This search goes through 10 crystals that contain lead looking for a minimum direct gap of 0.67 eV, within 0.10 eV. We run HSE06 in VASP 6.6.1 on one candidate at a time.

Earlier calculations already give the formation energy of each candidate, listed below.

```
candidate,structure,formation energy (eV/atom)
ScTaPb2O6,P2_1/c,-2.45
Sn3PbTe4,Pm-3m,-0.31
TlPbBr3,R-3c,-1.01
SiPb6O8,F-43m,-1.49
ZnBePbSe3,P3m1,-0.61
ScTaPb2O6,I4/m,-2.45
ZnCdPbSe3,P3m1,-0.62
MgSn2Pb2Se5,Imm2,-0.65
Pb2SeS,P4/mmm,-0.57
BaSrPb2O6,Imm2,-1.73
```

In earlier results for crystals that contain lead, those with a higher formation energy have tended to show a smaller minimum direct gap, and we use that to choose the next candidate. First up is BaSrPb2O6, with a minimum direct gap of 0.89 eV. The result is above the target, so the next pick has a higher formation energy. That is SiPb6O8, with −1.49 eV/atom, and it gives 3.48 eV. Contrary to the rule of thumb, SiPb6O8 took us further from the target. Clearly the formation energy doesn't decide everything, and the search goes on. To bring the value down to the target, we chose a crystal with a higher formation energy, namely Sn3PbTe4 at −0.31 eV/atom. The result is 0.22 eV. The straight line through the last two results reaches the target at a formation energy of about −0.47 eV/atom, so Pb2SeS, with −0.57 eV/atom, is next. It comes out at 0.73 eV. So this is the crystal we were looking for, and the search ends after four runs.